### How share of Se replaced by S controls the formation energy of Mg5TeSe4 (I4/m)

For Mg5TeSe4 (I4/m), the formation energy depends on share of Se replaced by S. Which value gives -1.29 eV/atom, within 0.01 eV/atom? PBEsol calculations in VASP 6.6.1 decide. We may pick from 0, 25, 50, 75 and 100 %. No other setting can be run.

First try: 0 %. This gives -1.16 eV/atom. Because the first run sat at the end of the range and came out too high, only one side can be searched. 25 % is tried next. It yields -1.19 eV/atom. The change helped, but the target is not reached yet. Next is 50 %, further along. It gives -1.22 eV/atom. That step went the right way, but not far enough. So 75 %, further on, comes next. It gives -1.26 eV/atom. By a straight line through the last two points, the target lies at about 94 %. The run at 100 %, the nearest setting, gives -1.30 eV/atom. That is close enough to -1.29 eV/atom. The search stops after five runs.

All runs so far appear in the next table. They are given in the order in which they were made.

| share replaced (%) | formation energy (eV/atom) |
|---|---|
| 0 | -1.16 |
| 25 | -1.19 |
| 50 | -1.22 |
| 75 | -1.26 |
| 100 | -1.30 |